At which biaxial strain in the (0001) plane does the minimum direct gap of BN (P6_3/mmc) come to 6.317 eV, within 0.010 eV? I answered this with calculations using GLLB-SC in GPAW. The crystal structures had been relaxed with rev-vdW-DF2 before these calculations. Only -1.5, -0.75, 0, +0.75 and +1.5 % can be used as settings.

A first run at 0 % results in 6.374 eV. This is above the target, and a single run does not show which way to go, so I made a second run at -0.75 %. It gives 6.458 eV. A linear estimate from the last two points gives about +0.51 %, so I chose the nearest available setting, +0.75 %. This yields 6.311 eV. That is close enough to the target of 6.317 eV, and no further runs were needed.